Search for a target effective hole mass among crystals that contain indium

This entry documents a search among 11 crystals that contain indium for an effective hole mass of 0.57 mₑ (tolerance 0.10 mₑ), evaluating candidates individually with PBE in VASP. The geometries used here were obtained from an earlier relaxation with PBEsol. Values of minimum direct gap from earlier calculations are available for all candidates and are shown here.

| candidate | structure | minimum direct gap (eV) |
|---|---|---|
| Sc2AlInN4 | Pmmm | 0.86 |
| Ga3In3WO12 | R3 | 2.45 |
| YSc2In2N5 | R3m | 1.15 |
| Sc2InBN4 | R-3m | 1.99 |
| AlIn2SbP2 | Imm2 | 0.36 |
| YInO3 | R3c | 2.84 |
| InNi2PO6 | R3 | 1.17 |
| InTlTeSe | Ima2 | 0.40 |
| GaIn2BN4 | Pm | 0.76 |
| InCu7O4 | C2/m | 0.52 |
| Al2InAsP2 | P3m1 | 1.68 |

For crystals that contain indium, earlier results indicate that minimum direct gap and effective hole mass mostly rise together. Candidates with a larger minimum direct gap are therefore expected to have a larger effective hole mass.

The search starts with YInO3, which gives 2.07 mₑ.

To bring the result down, a crystal with a smaller minimum direct gap is chosen, namely Sc2InBN4 at 1.99 eV, and it yields 0.71 mₑ.

A linear estimate from the last two results places the target near a minimum direct gap of 1.90 eV. The closest remaining candidate is Al2InAsP2, at 1.68 eV, which yields 0.26 mₑ.

The search ended without a match. Taken together, the results so far and the search rule place the wanted crystal at a minimum direct gap between 1.68 eV and 1.99 eV, but none of the untried candidates falls in that range. The closest result was that of Sc2InBN4, at 0.71 mₑ.